At which share of Ag replaced by Cd does InAg3 (Cu3Au type) reach a lattice parameter a of 4.24 Å, within 0.03 Å? This is answered with r2SCAN calculations in the unnamed code. Only the settings 0, 50, 83.3 and 100 % are available for calculation.

The first run, at 83.3 %, gives 4.44 Å. This value is too high. One run does not show which way to move, so a second run is made at 0 %. It gives 4.19 Å. The target is bracketed by the runs at 0 % and 83.3 %. The run at 50 % yields 4.32 Å. The settings 0 % and 50 % are neighbours among those available. The target of 4.24 Å lies between their results. Neither result is within the tolerance. The closer one comes from 0 %, with 4.19 Å. A straight line between the two results reaches the target at about 19 %.